### Screening crystals of four elements for a target effective hole mass

Aim: find which of 8 crystals of four elements has an effective hole mass of 1.61 mₑ, within 0.05 mₑ. The effective hole mass is calculated with HSE06 in VASP 6.6.1, one candidate at a time. Before these calculations, the structures had been relaxed with r2SCAN. The candidates and their band gap, as known from earlier calculations, are as follows.

\begin{tabular}{lrr}
\hline
candidate & structure & band gap (eV) \\
\hline
Na2CuPS4 & I-4 & 3.42 \\
Ca6Si2SO & C2/m & 1.17 \\
BaHfAs2O8 & P-3m1 & 5.78 \\
Si2GeSn3N8 & Cm & 2.40 \\
K2BiSbO4 & C2 & 2.69 \\
Al2BAsP2 & P3m1 & 1.41 \\
CdCu2GeTe4 & I-4 & 0.47 \\
Hf2AlPt2Sb & I-42d & 1.36 \\
\hline
\end{tabular}

Guide for the search: in earlier results for crystals of four elements, the effective hole mass is mostly larger where the band gap is larger.

The first candidate, Si2GeSn3N8, gives 0.70 mₑ.

Below the target. Next candidate: BaHfAs2O8, with a larger band gap of 5.78 eV. Result: 1.87 mₑ.

The result is too high. Next is a crystal with a smaller band gap: Na2CuPS4, with 3.42 eV. It gives 1.58 mₑ.

This is the crystal we were looking for. No further candidate is needed.